Screening crystals that contain gallium for a given elastic constant C13

Which of 12 crystals that contain gallium has an elastic constant C13 of 54.93 GPa, within 3.00 GPa? The elastic constant C13 is calculated with PET-OMAD-S in UPET, one candidate at a time. From previous calculations, the formation energy of each candidate is as follows.

```
candidate          formation energy (eV/atom)
Ti3V3GaGe (R3)                         -0.319
Al2GaInBAs5 (R3m)                      -0.118
AlGa5Bi6 (P3m1)                         0.071
GaAlN2 (P3m1)                          -1.048
GaIn4Sb5 (R3m)                         -0.073
Ga2InAs3 (P3m1)                        -0.249
Ga5In2As7 (R3m)                        -0.257
Ga4In3As7 (R3m)                        -0.237
ScGa3In2N6 (P3m1)                      -0.535
Ga5AsP2N2 (R3m)                        -0.203
Al2GaAs2N (I-4m2)                      -0.457
Ta3Ga2 (P4/mbm)                        -0.328
```

Within crystals that contain gallium, earlier results suggest that a higher formation energy mostly means a lower elastic constant C13. Candidates picked with that in mind. Run 1: Ta3Ga2, with an elastic constant C13 of 128.07 GPa. That is above the target. Moved to a higher formation energy with AlGa5Bi6, at 0.071 eV/atom. Result: 20.72 GPa. From a linear estimate the target should lie at a formation energy of about -0.056 eV/atom. The nearest candidate still untried is GaIn4Sb5, at -0.073 eV/atom, which gives 24.68 GPa. Result below target. Next candidate Ti3V3GaGe, whose formation energy of -0.319 eV/atom is lower. It gives 109.99 GPa. A straight line through the last two results puts the target at a formation energy of about -0.160 eV/atom. Nearest of those left is Al2GaInBAs5, at -0.118 eV/atom, and it gives 37.68 GPa. The last two results, joined by a straight line, meet the target at a formation energy of about -0.166 eV/atom. Of the remaining crystals, Ga5AsP2N2 (-0.203 eV/atom) is closest. It gives 52.93 GPa. This crystal meets the target of 54.93 GPa. Search ended after six runs.